The question considered here is which biaxial strain in the (001) plane brings the strain normal to the plane of Ta5NbSb2 (P-4m2) to -0.486 %, to within 0.100 %. It is answered by calculations in GPAW with r2SCAN. Runs were possible at -2, -1, +1 and +2 % only, and the discussion below is confined to these settings.

At -1 %, the initial calculation yields a value of 0.585 %.

At +1 %, the calculation gives -0.545 %. This setting was selected because the preceding value was too high and because a crystal that is stretched in a plane usually gets thinner across it.

This is sufficiently close to the target value of -0.486 %, and the search ends here.